### Control of the lattice parameter a of Mg2Pb (antifluorite) through the pressure

At what pressure does the lattice parameter a of Mg2Pb (antifluorite) come to 6.647 Å, within 0.010 Å? Calculations with PBEsol in Quantum ESPRESSO provide the answer. I could run the calculations only at the following settings: 0, 1.5, 3 and 4.5 GPa.

My first calculation was made at 3 GPa and gave 6.684 Å. It is known that pressure usually shortens the lattice parameters. Because the current value was too high, this pointed to 4.5 GPa as the next setting, and the run there gave 6.624 Å. This search found no suitable setting. For the neighbouring settings 3 GPa and 4.5 GPa, the results lie on either side of 6.647 Å, each outside the tolerance. I take 4.5 GPa, at 6.624 Å, as the closest, and linear interpolation suggests about 3.9 GPa.